Runs with PBE in VASP are used to find the biaxial strain in the (0001) plane at which NaLiNb2O6 (R3) has a density of 4.146 g/cm³, to within 0.010 g/cm³. Calculations are available only at the following settings: -1.6, -0.8, 0, +0.8 and +1.6 %.

The search begins at 0 %, which gives 4.190 g/cm³. The next run uses +0.8 % and gives 4.140 g/cm³. This choice follows from the value so far being too high, since stretching a crystal usually lowers its density. As this falls within the tolerance, the search is complete.